**Matching a maximum zone-centre phonon frequency without LO shift specification within crystals that contain hafnium**

To find which of 11 crystals that contain hafnium reaches a maximum zone-centre phonon frequency without LO shift of 763.5 cm⁻¹ (within 10.0 cm⁻¹), candidates were run one by one with MACE-MPA-0 in MACE 0.3.16.

For guidance, the table gives the already known mean atomic mass of every candidate.

| candidate | structure | mean atomic mass (u) |
|---|---|---|
| Hf2TiVO8 | Cmm2 | 48.65 |
| HfSi2SnO8 | Cmmm | 40.11 |
| HfW4CN4 | R3m | 98.19 |
| NaLaHf2Te6 | Amm2 | 128.45 |
| HfSiSnC | Pmm2 | 84.32 |
| Hf5TaC4 | P-3m1 | 112.14 |
| Ca2HfSnO6 | Pmm2 | 47.34 |
| Zr2HfVN4 | P4mm | 58.49 |
| HfTi2Pb3O9 | Pmm2 | 69.32 |
| HfSi2GeN4O2 | P1 | 39.53 |
| BaSrHfPbO6 | P4_2/mmc | 70.66 |

For crystals that contain hafnium, earlier results link a higher mean atomic mass to a lower maximum zone-centre phonon frequency without LO shift in most cases. The choice of candidates follows that trend. A first calculation for Zr2HfVN4 returns 592.6 cm⁻¹. Too low. Moving to a lower mean atomic mass, the next candidate is HfSi2GeN4O2 (39.53 u), which gives 904.9 cm⁻¹. From the last two results, a linear estimate calls for a mean atomic mass of roughly 48.11 u. Next is Hf2TiVO8, with 48.65 u, returning 743.5 cm⁻¹. On a linear estimate, the target corresponds to a mean atomic mass of about 47.52 u. Running Ca2HfSnO6, the closest remaining candidate at 47.34 u, gives 770.4 cm⁻¹. Target of 763.5 cm⁻¹ met. This crystal is the one the search was after.